Among 9 silicon-doped crystals that contain nitrogen, one with a substitution energy of 0.9 eV, to within 0.2 eV, is sought. Each candidate is calculated in turn with PET-OMAD-S in UPET 0.3.1. Earlier calculations provide the change in volume per atom of all candidates. They are listed here.

```
candidate     crystal structure                                                             defect  change in volume (%)
Sc4Al2GaInN8               P2/m                                         Si-doped, cell of 32 atoms                  0.88
B4PN3                      Pmm2                                         Si-doped, cell of 32 atoms                 -0.13
AlIn5N6                    P3m1                                         Si-doped, cell of 36 atoms                 -2.94
Sc5InN6                    C2/m                                         Si-doped, cell of 24 atoms                  6.27
Hf2Ti2CN3                P4/mmm                                         Si-doped, cell of 32 atoms                  3.50
Ga2InN3                   I-4m2  Si-doped, +2% biaxial strain in the (001) plane, cell of 30 atoms                 -0.87
AlGa2N3                      R3                                         Si-doped, cell of 48 atoms                 -0.84
Al4B3As6N                    Cm                                         Si-doped, cell of 42 atoms                  2.31
ScAlN2                     C2/m                                         Si-doped, cell of 24 atoms                  0.21
```

The choice among silicon-doped crystals that contain nitrogen is guided by earlier results. Within silicon-doped crystals that contain nitrogen, a larger change in volume per atom mostly comes with a higher substitution energy. For Si-doped Sc5InN6, the first candidate, the substitution energy comes out as 6.4 eV. Since the value is above the target, Si-doped Sc4Al2GaInN8 is chosen for its smaller change in volume per atom of 0.88 %. Its result is 0.9 eV. This crystal meets the target of 0.9 eV, so the search stops here.